### HfO2 (P4_2/nmc): finding the biaxial strain in the (100) plane that gives the wanted strain normal to the plane

For HfO2 (P4_2/nmc), which biaxial strain in the (100) plane gives a strain normal to the plane of −1.0 %? A result within 0.2 % counts. We find out with PET-MAD-S 1.6+D3(BJ) in UPET. Pick from -2.4, -1.2, +1.2 and +2.4 %. Those are the only settings we can run.

We start at +2.4 %. The result is −1.8 %.

With the value too low, we look to what we know: a crystal that is stretched in a plane usually gets thinner across it. This points to −1.2 %, which gives 0.9 %.

A straight line through the last two runs reaches the target at about +1.3 %. The nearest available setting is +1.2 %. It gives −0.9 %.

Good, that is within the tolerance. No more runs are needed.

For reference, the table collects every run described so far. They appear in the order they were made.

\begin{tabular}{lr}
\hline
strain (\%) & normal strain (\%) \\
\hline
2.4 & -1.8 \\
-1.2 & 0.9 \\
1.2 & -0.9 \\
\hline
\end{tabular}